### Search among single layers for a given effective electron mass

Task: among 9 single layers, find one with an effective electron mass of 0.27 mₑ ± 0.02 mₑ. Candidates are calculated one by one with rev-vdW-DF2 in Quantum ESPRESSO.

Earlier calculations give the minimum direct gap of all candidates. They are collected in the following table.

\begin{tabular}{lr}
\hline
candidate & minimum direct gap (eV) \\
\hline
PbBr2 & 3.124 \\
MgCl2 & 5.937 \\
Ge2Sn2TeS3 & 0.901 \\
InSiTe3 & 0.845 \\
Bi2Se3 & 1.289 \\
BN & 4.731 \\
WMoO6 & 2.140 \\
CdPTe3 & 0.717 \\
GeP & 1.707 \\
\hline
\end{tabular}

Among single layers, earlier results indicate that a larger minimum direct gap mostly goes with a larger effective electron mass. The choice of candidates was guided by this.

The search begins with WMoO6, which gives 0.50 mₑ.

This is too high, so a crystal with a smaller minimum direct gap is taken next: CdPTe3, with 0.717 eV. It gives 0.12 mₑ.

The target corresponds, by a straight line through the two latest results, to a minimum direct gap of about 1.279 eV. Bi2Se3 is closest at 1.289 eV. It gives 0.11 mₑ.

Bi2Se3 does not follow the rule of thumb: its result moved away from the target. Factors besides the minimum direct gap matter. Search continued. To raise the value, GeP is calculated (minimum direct gap 1.707 eV, larger): 0.27 mₑ.

With this result the search ends, since this crystal is the one being looked for.